## On the biaxial strain in the (010) plane required for a given strain normal to the plane of WMo (Cmme)

The task is to find the biaxial strain in the (010) plane at which the strain normal to the plane of WMo (Cmme) reaches 1.749 %, within 0.200 %. This is answered by calculations with PBE in the unnamed code. The settings for which runs can be made are limited to -2, -1, +1 and +2 %. Values between or beyond these cannot be calculated.

Starting at -1 %, the calculation gives 0.899 %. With the value too low, the choice of the next setting follows from physics: a crystal that is stretched in a plane usually gets thinner across it. The run at -2 % gives 1.804 %. This result is acceptable within the tolerance, which ends the search. Interpolated between the runs, the value 1.749 % itself lies at about -1.94 %.